# Biaxial strain in its plane as a route to a target band gap in SnSe2 (single layer)

Calculations with PBE in CP2K are used to find the biaxial strain in its plane at which SnSe2 (single layer) has a band gap of 0.764 eV. A deviation of up to 0.006 eV is accepted. The available settings are -1.2, 0, +1.2 and +2.4 %, and no others can be run.

A first run at -1.2 % gives 0.720 eV. The result of the first run, taken at an end of the available settings, is too low. This leaves the settings on one side only. With +1.2 %, the calculation gives 0.810 eV. A linear estimate from the last two runs points to about 0.0 %. The closest setting on offer is 0 %. It gives 0.767 eV. This is within the tolerance. The search is complete.

The table below lists every run described above, in the order in which it was made.

| strain (%) | band gap (eV) |
|---|---|
| -1.2 | 0.720 |
| 1.2 | 0.810 |
| 0 | 0.767 |